Among 14 crystals of space group Fm-3m, we look for a longitudinal speed of sound of 7.027 km/s, to within 0.200 km/s, running PET-MAD-S 1.6 in UPET for one candidate after another.

Each candidate's mean nearest-neighbour distance, known from earlier calculations, is shown in the table.

<table>
<tr><th>candidate</th><th>mean nearest-neighbour distance (Å)</th></tr>
<tr><td>Rb2PtCl6</td><td>2.6049</td></tr>
<tr><td>K2PtCl6</td><td>2.5864</td></tr>
<tr><td>Ta3W</td><td>2.8288</td></tr>
<tr><td>Cs2HfI6</td><td>3.1377</td></tr>
<tr><td>Cs2WCl6</td><td>2.6559</td></tr>
<tr><td>Ti6AlInC2</td><td>2.2730</td></tr>
<tr><td>Y6Tl2SiC</td><td>2.6954</td></tr>
<tr><td>Cs2PtI6</td><td>3.0080</td></tr>
<tr><td>Cs2PtCl6</td><td>2.6346</td></tr>
<tr><td>Rb2WCl6</td><td>2.6266</td></tr>
<tr><td>TaNb3</td><td>2.8714</td></tr>
<tr><td>AlIr7</td><td>2.7119</td></tr>
<tr><td>Ba2ZrTiO6</td><td>2.1810</td></tr>
<tr><td>Ba2LaTaO6</td><td>2.2425</td></tr>
</table>

Guiding the choice is a trend from earlier results for crystals of space group Fm-3m: those with a larger mean nearest-neighbour distance mostly have a lower longitudinal speed of sound.

A first calculation, for Cs2PtCl6, returns 2.260 km/s. That is too low, so a crystal with a smaller mean nearest-neighbour distance is next: Ba2ZrTiO6, whose mean nearest-neighbour distance is 2.1810 Å. It gives 6.979 km/s. With a result matching 7.027 km/s, this crystal is the one looked for. It took two runs.